Here 13 crystals that contain germanium are searched for a mean nearest-neighbour distance of 1.986 Å, within 0.040 Å. LDA runs in CP2K 2026.2 take them one after another.

Candidates with their known mean atomic mass:

```
candidate,structure,mean atomic mass (u)
Cu2GeSe3,Imm2,72.8
Al2Ge2Se5,P-3m1,66.0
ZrTi3Ni4Ge4,P-43m,63.3
SiGe5N8,I-4,35.9
V2Ge2Te5,P-3m1,98.3
GeSnSb2Te3Se2,Cm,108.4
Ge5SnC6,P31m,46.2
Si2Ge3Pb,Imm2,80.2
ZnGeN2,P-6m2,41.5
MgCdGe2O6,R3,37.8
GeSnSe2,P4/mmm,87.3
GaGe2BiTe5,P3m1,118.0
Mg2Ge2As3P,C2,56.2
```

In earlier results on crystals that contain germanium, mean atomic masses and mean nearest-neighbour distances mostly rise together: a higher mean atomic mass, a larger mean nearest-neighbour distance. That guides the choice.

First up: MgCdGe2O6. Result: 1.909 Å. Too low. A crystal with a higher mean atomic mass comes next: ZnGeN2, at 41.5 u. It gives 1.849 Å. Mean atomic mass pointed one way, but the result for ZnGeN2 went the other. The rule of thumb has limits. To bring the value up, the next candidate has a higher mean atomic mass: Mg2Ge2As3P (56.2 u). It returns 2.406 Å. A straight line through the last two results puts the target at a mean atomic mass of about 45.1 u. Closest among those left is Ge5SnC6 (46.2 u), which gives 1.964 Å. With this result, the crystal sought is identified.